The task is to find, among 11 indium-doped crystals, one whose maximum gap near the Fermi level is 2.2 eV, within 0.1 eV. Candidates are calculated one after another with r2SCAN in the unnamed plane-wave code. We start from the distance to the site's neighbours of each candidate, known from earlier calculations:

```
candidate    crystal structure                                                                defect  mean distance to neighbours (Å)
Ga2S3                     P6_1                                            In-doped, cell of 30 atoms                           2.4726
Mg2SiGeO6                   R3                                            In-doped, cell of 40 atoms                           2.1039
AlAgTe2                  I-42d                                            In-doped, cell of 40 atoms                           2.8034
ZnHg2Te3                    C2                                            In-doped, cell of 24 atoms                           2.8925
Pb3O4                     Pbam                                            In-doped, cell of 28 atoms                           2.2094
MgZnSi2O6                   R3                                            In-doped, cell of 40 atoms                           2.0867
BaLiAgGeSe4                I-4                                            In-doped, cell of 32 atoms                           2.5653
Bi2SeO2                 I4/mmm                                            In-doped, cell of 25 atoms                           2.2695
LaAlO3                    R-3c                                            In-doped, cell of 40 atoms                           2.0861
ZnSiO3                     R-3                                            In-doped, cell of 40 atoms                           2.1006
CdS                        R3m  In-doped, −0.75% biaxial strain in the (111) plane, cell of 32 atoms                           2.5169
```

We choose candidates with one rule in mind: in earlier results for indium-doped crystals, those with a larger distance to the site's neighbours mostly had a smaller maximum gap near the Fermi level.

Candidate one: In-doped ZnSiO3. Result: 3.9 eV. The value is above the target. A larger distance to the site's neighbours is therefore sought, and In-doped CdS (2.5169 Å) is calculated next, giving 1.4 eV. Following a straight line through the last two points, we look for a distance to the site's neighbours near 2.3837 Å. That leads to In-doped Ga2S3 (2.4726 Å), with a result of 2.2 eV. That matches the target within the tolerance. This crystal is the one we were looking for.